The effective electron mass of crystals of space group P3m1 that contain selenium: a screening for a specified value

Calculations with PBE in Quantum ESPRESSO are used to find which of 8 crystals of space group P3m1 that contain selenium has an effective electron mass of 0.112 mₑ to within 0.004 mₑ, treating one candidate at a time. The geometries were not optimized with the present method. They had been relaxed with PBEsol in advance.

Values of the band gap from earlier calculations are available for all candidates and are collected below.

| candidate | band gap (eV) |
|---|---|
| Zn2TeSe | 0.56 |
| Zn4TeSe3 | 0.60 |
| Ca4SbAsSe | 1.17 |
| Cd2SeS | 0.75 |
| Zn2Cd4SeS5 | 0.75 |
| Mg4TeSe3 | 1.72 |
| BeCd2Se3 | 1.01 |
| Mg2Cd4SeS5 | 1.04 |

For crystals of space group P3m1 that contain selenium, the effective electron mass is mostly larger where the band gap is larger, according to earlier results. This relation informs the selection. The first calculation concerns Cd2SeS. Its effective electron mass comes out at 0.093 mₑ. As the value is too low, a candidate with a larger band gap is selected, namely BeCd2Se3, with 1.01 eV. Its result is 0.110 mₑ. This lies within the tolerance, and the crystal is accordingly the one being looked for.